Finding the thickness of a film with (11-20) faces that gives GeSnTeSe (R3m) a set mean nearest-neighbour distance

We want the thickness of a film with (11-20) faces at which the mean nearest-neighbour distance of GeSnTeSe (R3m) reaches 2.7399 Å, within 0.0050 Å. PBE calculations in the unnamed plane-wave code answer this. We restrict the search to the settings we can compute, which are 6.4, 10.6, 14.9 and 19.1 Å.

The first run, at 10.6 Å, gives 2.7034 Å. The value is too low. One run does not show which way to go, so we try 6.4 Å. It gives 2.6639 Å. The value moves away from the target. We go the other way, to 14.9 Å. The result is 2.7433 Å. We are within the tolerance now, and the search stops after three runs.